# The strain along [100] under uniaxial stress at which SiSnC2 (P-4m2) reaches a desired uniaxial stress

To find where the uniaxial stress of SiSnC2 (P-4m2) comes to 2.798 GPa, within 0.500 GPa, we vary the strain along [100] under uniaxial stress and calculate each setting with PBE in VASP. Only the settings -1.6, -0.8, +0.8 and +1.6 % are available for calculation.

Starting at -1.6 %, we get -5.236 GPa. The current value is too low. It is known that more stretching needs more tensile stress, so the search shifts to -0.8 % and finds -2.555 GPa. Fitting a straight line to the last two runs, we expect the target at about +0.80 %. The run at +0.8 %, the nearest setting, returns 2.475 GPa. This result lies close enough to the target of 2.798 GPa, and the search ends after three runs.